Determination of the pressure at which CoRh (P4/mmm) attains a specified lattice parameter a

The aim is a lattice parameter a of 2.6212 Å (tolerance 0.0020 Å) for CoRh (P4/mmm), to be reached by adjusting the pressure. All runs are carried out with Quantum ESPRESSO at the PBE level. Runs are limited to the following settings: 0, 3, 6 and 12 GPa.

A first calculation is made at 0 GPa, with the result 2.6594 Å.
The current value being too high, the next setting is taken on the side indicated by the fact that pressure usually shortens the lattice parameters. At 3 GPa, 2.6483 Å is found.
A linear estimate from the last two results places the target near 10.3 GPa. The closest setting available is 12 GPa, which yields 2.6206 Å.
With this result inside the tolerance, the search is complete after three runs.